The aim is to identify, among 15 crystals that contain boron, a crystal with a minimum direct gap of 2.32 eV within 0.20 eV, calculating the minimum direct gap of one candidate after another with PBE+D3(BJ) in GPAW. The following table gives, for each candidate, the formation energy obtained in earlier calculations.

<table>
<tr><th>candidate</th><th>structure</th><th>formation energy (eV/atom)</th></tr>
<tr><td>AlB3As4</td><td>Imm2</td><td>0.565</td></tr>
<tr><td>B2PN</td><td>P-6m2</td><td>0.204</td></tr>
<tr><td>B4PN3</td><td>Pmm2</td><td>-0.486</td></tr>
<tr><td>NaBF4</td><td>Cmcm</td><td>-2.956</td></tr>
<tr><td>BNO2</td><td>Pmm2</td><td>-0.692</td></tr>
<tr><td>BSbN2</td><td>R3</td><td>-0.331</td></tr>
<tr><td>InB5N6</td><td>P-62m</td><td>-0.688</td></tr>
<tr><td>B2PN</td><td>Cmm2</td><td>-0.214</td></tr>
<tr><td>BAsO4</td><td>I-4</td><td>-1.648</td></tr>
<tr><td>ScB7N8</td><td>Cm</td><td>-1.087</td></tr>
<tr><td>CaB2I8</td><td>P-3m1</td><td>-0.583</td></tr>
<tr><td>InB5N6</td><td>R32</td><td>-0.688</td></tr>
<tr><td>ZnB2I8</td><td>P-3m1</td><td>-0.244</td></tr>
<tr><td>B2SbP</td><td>P3m1</td><td>0.109</td></tr>
<tr><td>ScB5N6</td><td>P-62m</td><td>-0.968</td></tr>
</table>

The choice is guided by earlier results for crystals that contain boron, in which the minimum direct gap mostly falls as the formation energy rises. The crystal InB5N6 (P-62m) comes first, and its minimum direct gap turns out to be 3.23 eV. As the result is too high, the search moves to a higher formation energy and takes BSbN2 (-0.331 eV/atom), which comes out at 2.45 eV. This result lies within the tolerance, and the crystal is the one sought.